At what biaxial strain in the (110) plane does the minimum direct gap of KMgSb (P4/nmm) reach 1.29 eV, within 0.01 eV? Calculations with PBE in FLEUR MaX-R8.1 are used to answer this. The crystal structures had previously been relaxed with LDA. The settings open to calculation are restricted to -4.5, -3, -1.5 and 0 %.

A first run at 0 % gives 1.36 eV. At the extreme setting used first, the value was too high. This leaves only the settings on one side to be tried. The run at −1.5 % gives 1.33 eV. Linear estimation from the last two runs suggests −3.5 %. Taking the nearest available setting, −3 %, one obtains 1.29 eV. That result lies within the tolerance, and the search is complete.

The runs described above are listed below in the order in which they were carried out.

```json
[
  {"strain (%)": 0, "minimum direct gap (eV)": 1.36},
  {"strain (%)": -1.5, "minimum direct gap (eV)": 1.33},
  {"strain (%)": -3, "minimum direct gap (eV)": 1.29}
]
```